The task is to find a crystal with a maximum zone-centre phonon frequency without LO shift of 569.8 cm⁻¹, within 10.0 cm⁻¹, among 8 crystals of two elements. The maximum zone-centre phonon frequency without LO shift of each candidate is computed separately with revTPSS in VASP. The mean nearest-neighbour distance of each candidate is known from earlier calculations and is listed below.

| candidate | structure | mean nearest-neighbour distance (Å) |
|---|---|---|
| WO3 | ReO3 type | 1.9137 |
| GePb | zinc blende | 2.7593 |
| PtGe | zinc blende | 2.4074 |
| NiSi2 | fluorite | 2.3272 |
| AlRu | CsCl type | 2.5822 |
| AlN | NiAs type | 2.0431 |
| CaO | rock salt | 2.4137 |
| PdPt | P4/mmm | 2.7525 |

For crystals of two elements, earlier results indicate that the maximum zone-centre phonon frequency without LO shift is mostly lower where the mean nearest-neighbour distance is larger. The choice of candidates follows this trend.

The first run concerns PtGe and gives 233.9 cm⁻¹. The result falls short of the target. We therefore choose WO3, whose mean nearest-neighbour distance is smaller (1.9137 Å), and obtain 574.2 cm⁻¹. Since this agrees with the target 569.8 cm⁻¹, the crystal sought has been found.